Share of Ta replaced by Nb required for a given mean nearest-neighbour distance of Ta2O5 (Pbam)

Target: a mean nearest-neighbour distance of 1.869 Å for Ta2O5 (Pbam), within 0.001 Å. Variable: share of Ta replaced by Nb. Method: PBE in Quantum ESPRESSO. The settings at which a run can be performed are 0, 25, 50, 75 and 100 %, and no intermediate values are available.

The first run, at 100 %, gives 1.856 Å.

Because the starting setting lies at the edge of the range and its result is too low, the remaining settings all lie on one side. Of these, 75 % is run next and yields 1.860 Å.

A straight line through the last two runs reaches the target at about 19 %. The nearest available setting is 25 %, which gives 1.869 Å.

With this result inside the tolerance of the target, the search is complete.